**Search over biaxial strain in the (100) plane for a wanted density of Ca2SiO4 (I4/mmm)**

Sought: the biaxial strain in the (100) plane at which Ca2SiO4 (I4/mmm) has a density of 3.75 g/cm³, within 0.01 g/cm³. Calculations with rigid-ion Morse in LAMMPS 22 Jul 2025. Only the settings -1, 0, +1 and +2 % are available for runs.

At 0 %: 3.72 g/cm³. The result is too low, and stretching a crystal usually lowers its density. The search therefore continues with -1 %, giving 3.75 g/cm³. The search is complete after two runs, as this result lies within tolerance.